This part of the work searches over pressure for Ga3In2As4P (R3m) until its lattice parameter a matches 3.9907 Å to within 0.0050 Å, using PBEsol calculations in VASP 6.6.1. Runs are only possible at 0, 2, 4 and 6 GPa.

We started at 0 GPa and got 4.0950 Å.
Our current value is too high, and pressure usually shortens the lattice parameters. That tells us which side to search, so the next setting was 4 GPa, giving 4.0191 Å.
From the last two points, a straight line hits the target at roughly 5.5 GPa. The closest setting on offer is 6 GPa, with a result of 3.9875 Å.
This meets the target: 6 GPa gives 3.9875 Å, after three runs.